# Transverse strain of Ga2O3 (C2/m) as a function of strain along [001] under uniaxial stress

The strain along [001] under uniaxial stress at which the transverse strain of Ga2O3 (C2/m) equals −0.26 %, to within 0.05 %, is found by calculations in VASP with r2SCAN. The calculations are restricted to the settings -1.5, -0.75, +0.75 and +1.5 %.

First run: +1.5 %, result −0.52 %. The value so far is too low. Since a crystal that is stretched in one direction usually shrinks across it, the next run uses +0.75 %. It gives −0.26 %. The deviation from the target −0.26 % is within the tolerance. The search ends here.